## A search among films with (001) faces that contain boron for a crystal with a given net spin moment per atom

Among 14 films with (001) faces that contain boron, we seek one whose net spin moment per atom equals 0.25 μB within 0.03 μB. The net spin moment per atom is computed with PBEsol in VASP, for a single candidate per run.

The following table gives, for each candidate, the density of states near the Fermi level as found in earlier calculations.

```
candidate       crystal structure                     film  DOS within 0.2 eV of the Fermi level (states/eV per atom)
Fe3NiB4(001)                    –   8 Å, Ni at the surface                                                       0.69
Ta2FeNiB4(001)                  –   8 Å, Fe at the surface                                                       0.48
MnB(001)                     Pnma                    8.1 Å                                                       0.66
FeB4(001)                    Pnnm                    9.0 Å                                                       0.26
Fe4B3(001)                   C2/c                    3.7 Å                                                       0.84
Fe3CoB4(001)                    –   8 Å, Co at the surface                                                       0.71
VFeMoB4(001)                    –   12 Å, V at the surface                                                       0.67
Fe2MoB4(001)                 Immm                    6.2 Å                                                       0.58
Mg2MnB6(001)                 C2/m                   12.3 Å                                                       0.33
FeOsMoB4(001)                   –  12 Å, Os at the surface                                                       0.48
GdB12(001)                  Fm-3m                    7.5 Å                                                       0.36
MnFe3B4(001)                    –   8 Å, Mn at the surface                                                       0.66
FeCoMoB4(001)                   –  12 Å, Co at the surface                                                       0.57
Al2Fe5B3(001)                   –   7 Å, Al at the surface                                                       0.67
```

To guide the choice, we rely on a trend seen in earlier results for films with (001) faces that contain boron: where the density of states near the Fermi level is higher, the net spin moment per atom is mostly larger as well.

For MnFe3B4(001), the first candidate, the net spin moment per atom is 0.89 μB. Too high. The next candidate should have a lower density of states near the Fermi level, so we take Mg2MnB6(001), whose density of states near the Fermi level is 0.33 states/eV per atom. Result: 0.26 μB. This value matches the target of 0.25 μB, so the crystal is the one sought, and we stop here.